Which of these 14 crystals that contain selenium reaches a Young's modulus of 62.40 GPa, within 2.00 GPa? We find out by running PET-OMAD-S in UPET 0.3.1 on one candidate after another. We start from known values. Earlier calculations give the following volumes per atom:

| candidate | structure | volume per atom (Å³) |
|---|---|---|
| Hg4Te2SeS | R3m | 30.7 |
| Sc2ZrAs2Se2 | Pmmm | 21.9 |
| Ba5Se4S | Immm | 34.6 |
| Cd2HgSe3 | I-4m2 | 28.4 |
| Zn4HgTe2Se3 | R3m | 25.7 |
| MgCd4Se4S | Imm2 | 27.0 |
| NbAg3Se4 | Imm2 | 25.6 |
| MgZn2TeSe2 | P3m1 | 25.6 |
| BPSe4 | I-4 | 22.2 |
| BeCd3Se2S2 | P3m1 | 23.6 |
| Al2Ga2Se5S | Cm | 21.5 |
| Zn2Cd4Se3S3 | Pm | 24.5 |
| Ca4Se3S | Pm-3m | 24.5 |
| Cd3TeSeS | P3m1 | 28.9 |

Earlier results for crystals that contain selenium show that those with a larger volume per atom mostly have a lower Young's modulus. We use this to guide the choice.

First up is Zn2Cd4Se3S3, with a Young's modulus of 51.86 GPa. Since the result is below the target, we pick BPSe4, with a smaller volume per atom of 22.2 Å³. Result: 42.81 GPa. BPSe4 does not follow the rule of thumb, as its result lies further from the target. So the volume per atom alone does not settle it, and we continue. Since the result is below the target, we pick Al2Ga2Se5S, with a smaller volume per atom of 21.5 Å³. Result: 61.45 GPa. So this is the crystal we wanted, and the search ends here.